At which biaxial strain in the (001) plane does the maximum zone-centre phonon frequency without LO shift of Zn3CdO4 (Amm2) hit 499 cm⁻¹, within 1 cm⁻¹? We find out by running PBE calculations in VASP. Keep in mind that the calculations can only be done at 0, +1.5, +3 and +4.5 %.

First up is 0 %, giving 514 cm⁻¹.

Too high at the very first setting, which was already at the edge of the range. So the search can only continue on one side, and +3 % is the next stop. It returns 500 cm⁻¹.

That result is within the tolerance, which wraps up the search after two runs.